The target is a maximum zone-centre phonon frequency without LO shift of 726 cm⁻¹ for AlInO3 (P6_3/mmc), within 2 cm⁻¹, and the setting to find is the strain along [0001] under uniaxial stress. The runs used PET-OMat-S in UPET. The setup allows runs at -1, -0.5, 0, +0.5 and +1 % and at no other settings.

Run one, at 0 %: 746 cm⁻¹.

Too high. One point does not tell which way to move, so the next run is at -1 % and gives 764 cm⁻¹.

The linear estimate from the last two runs is about +1.11 %. The closest setting available is +1 %, giving 726 cm⁻¹.

The result is within the tolerance. The search is finished after three runs.

For reference, the full list of runs, oldest first:

| strain (%) | max. phonon at Γ, no LO shift (cm⁻¹) |
|---|---|
| 0 | 746 |
| -1 | 764 |
| 1 | 726 |